## A target band gap among crystals of three elements

Target: a band gap of 2.20 eV, within 0.20 eV, among 10 crystals of three elements. Candidates are computed one by one using HSE06 in VASP. Structures were relaxed beforehand with r2SCAN. The known mean atomic mass of each candidate:

```
candidate	mean atomic mass (u)
Ag3AsSe4 (Pmn2_1)	89.3
MgScGa (half-Heusler)	46.3
Ta3NbO10 (P1)	56.8
Ga5As3P2 (R3m)	63.5
SiGe3O8 (C2)	31.2
BSbO4 (I4_1/amd)	32.8
In4BiSb3 (P-43m)	129.2
Rb2PtI6 (Fm-3m)	125.3
ZnSn4Se5 (I4/mmm)	93.5
InBSb2 (P3m1)	92.3
```

Earlier results show that, for crystals of three elements, the band gap is mostly smaller when the mean atomic mass is higher. This guides which candidate comes next.

The search begins with Ta3NbO10, at 4.44 eV. Since the value is too high, we pick ZnSn4Se5 with its higher mean atomic mass (93.5 u) and obtain 0.40 eV. Below the target, hence Ga5As3P2 next, whose mean atomic mass of 63.5 u is lower. Result: 1.80 eV. The search ends without a match. The results so far and the search rule put the wanted mean atomic mass between 56.8 u and 63.5 u, and no untried candidate falls in that range. The closest result was that of Ga5As3P2, at 1.80 eV.